The task is to find a pressure for V (bcc). At that pressure, the density should be 6.794 g/cm³, within 0.040 g/cm³. Calculations with PBEsol in VASP answer this. The settings at which a calculation may be performed are restricted to 0, 3, 6 and 12 GPa.

The first result is 6.525 g/cm³. It comes from the run at 0 GPa. So far the result was too low. It is known that pressure raises the density. That pointed to 3 GPa as the next setting. The run gave 6.622 g/cm³. A linear estimate from the last two runs points to about 8.3 GPa. The run at 6 GPa is the nearest possible. Its value is 6.716 g/cm³. Progress, but not enough. The next run goes further, to 12 GPa. The result is 6.894 g/cm³. Between 6 GPa and 12 GPa there is no other setting. The target, 6.794 g/cm³, falls between their results. Neither is close enough. The best result is 6.716 g/cm³, from 6 GPa. Interpolating linearly gives an estimate of about 8.6 GPa.